## A search among crystals of space group P3m1 for a given estimated Vickers hardness

Which of 11 crystals of space group P3m1 has an estimated Vickers hardness of 6.9 GPa, within 0.1 GPa? The estimated Vickers hardness is calculated for one candidate at a time, with MACE-MPA-0 in MACE.

The table below shows the volume per atom for each candidate. The values come from earlier calculations.

| candidate | volume per atom (Å³) |
|---|---|
| Al2GaP2N | 17.022 |
| AlIn2SbAs2 | 29.347 |
| AlGa3SbP3 | 23.093 |
| AlGa5Sb3As3 | 26.626 |
| AlB2AsP2 | 15.155 |
| Ga3SbAs2 | 25.707 |
| Ga3AsP2 | 21.761 |
| Al4Ga2As5P | 23.097 |
| Al2GaSbP2 | 23.408 |
| AlIn3N4 | 14.737 |
| Al5BAs6 | 22.079 |

Among crystals of space group P3m1, a larger volume per atom mostly goes with a lower estimated Vickers hardness. This follows from earlier results and guides the search.

We start with Al5BAs6, which gives 4.8 GPa.

This is too low, so the next candidate has a smaller volume per atom: Al2GaP2N, with 17.022 Å³. It gives 6.9 GPa.

The value fits the target within the tolerance. The search ends after two runs.